The task is to identify which of 9 films with (100) faces has a band gap of 4.313 eV, within 0.200 eV. The band gap is calculated with PBEsol in VASP 6.6.1, one candidate at a time. For each candidate, the mean nearest-neighbour distance is available from earlier calculations. The values are as follows.

\begin{tabular}{lrrr}
\hline
candidate & crystal structure & film & mean nearest-neighbour distance (Å) \\
\hline
Si3GeC2(100) & Imm2 & 6.4 Å & 1.921 \\
AlWMo(100) & I4mm & 6.5 Å & 2.541 \\
In2O3(100) & Pbcn & 12.0 Å & 2.119 \\
Pd8Mo(100) & I4/mmm & 8.2 Å & 2.664 \\
SiO2(100) & rutile & 10.5 Å & 1.743 \\
Al4BSb5(100) & Imm2 & 6.3 Å & 2.504 \\
In2AgAsSe2(100) & I-4m2 & 4.3 Å & 2.540 \\
Ni3Sb(100) & Pmmn & 6.3 Å & 2.536 \\
NbVO4(100) & P-42\_1m & 4.7 Å & 1.854 \\
\hline
\end{tabular}

For films with (100) faces, earlier results indicate that the band gap is mostly smaller where the mean nearest-neighbour distance is larger. This trend is used to choose the next candidate.

For Pd8Mo(100), the first candidate, the band gap comes out as 0.000 eV. Since the result is too low, the search moves to a smaller mean nearest-neighbour distance. The candidate NbVO4(100), whose mean nearest-neighbour distance is 1.854 Å, gives 0.000 eV. The value is below the target. A smaller mean nearest-neighbour distance is therefore sought, and SiO2(100) (1.743 Å) is calculated next, giving 4.669 eV. No untried candidate has a mean nearest-neighbour distance between 1.743 Å and 1.854 Å, which is the range indicated by the results so far and by the rule guiding the search. The search is therefore closed after three runs. The closest result was 4.669 eV, for SiO2(100).